The target is a formation energy of -0.772 eV/atom ± 0.020 eV/atom for MgTe2 (Pa-3). The share of Mg replaced by Ca is varied and each setting is evaluated with PBEsol in GPAW. Calculations are available only at the following settings: 0, 25, 50, 75 and 100 %.

An initial run at 75 % gives -0.873 eV/atom. The result is below the target. A single run does not indicate the direction, so 50 % is tested next, giving -0.769 eV/atom. This meets the target of -0.772 eV/atom within tolerance, and the search stops.